## Share of Ti replaced by Hf needed for a chosen lattice parameter b in TiB (Pnma)

This entry tracks a search for the share of Ti replaced by Hf that brings the lattice parameter b of TiB (Pnma) to 3.0806 Å, within 0.0020 Å, using PBEsol calculations in VASP. Bear in mind that we can only look at 0, 6.25, 12.5 and 25 %, since those are the settings for which runs can be done here.

At 6.25 %, the starting point, the result is 3.0459 Å. The result lies below the target. To learn which way to move, a second run was made at 0 %, and it gives 3.0345 Å. From the last two runs, a linear estimate places the target at about 25.3 %. At 25 %, the closest available setting, the result is 3.0812 Å. The search is finished: the result lies within the tolerance, reached in three runs.